Finding the thickness of a film with (110) faces that gives FePt (P4/mmm) a chosen work function

Which thickness of a film with (110) faces gives FePt (P4/mmm) a work function of 5.104 eV, within 0.004 eV? We answer this with PBEsol calculations in GPAW. Runs are available at 3.8, 5.7, 7.6 and 9.5 Å and at no other setting, so the answer must be one of these.

Our first setting is 9.5 Å. It gives 5.011 eV.

Our first choice is the setting at one end of the range, and the result is too low. Only one side is left to search. We continue with 5.7 Å, which gives 5.097 eV.

We are moving toward the target, but too slowly. A run further on, at 3.8 Å, gives 5.106 eV.

This result meets the target within the tolerance, and the search ends.